## Finding a crystal with a given band gap among crystals of space group I-4m2

Which of 11 crystals of space group I-4m2 has a band gap of 2.8 eV, within 0.1 eV? To find out, we calculate the band gap with PBEsol in the unnamed code, one candidate at a time.

The following table gives, for each candidate, the mean nearest-neighbour distance found in earlier calculations.

```
candidate	mean nearest-neighbour distance (Å)
BaMgAgGe2	2.7958
Al2CuAsTe2	2.5062
Al2In3As5	2.5481
YSc2InN4	2.2371
Al2In3P5	2.4584
Sc2GeTe2S2	2.6923
La3Mo2N3O4	2.1302
Al2In3N5	2.0333
InAu2Pd	2.8874
Ti2SiGeO8	1.7327
SiGe9	2.4407
```

Among crystals of space group I-4m2, earlier results show that the band gap is mostly smaller when the mean nearest-neighbour distance is larger. This guided which candidate we tried.

We begin the search with YSc2InN4 and obtain a band gap of 0.7 eV. That is too low. The next candidate should have a smaller mean nearest-neighbour distance, so we choose Ti2SiGeO8, with 1.7327 Å, and obtain 2.8 eV. This crystal fulfils the target of 2.8 eV. It is the one we were looking for, found after two runs.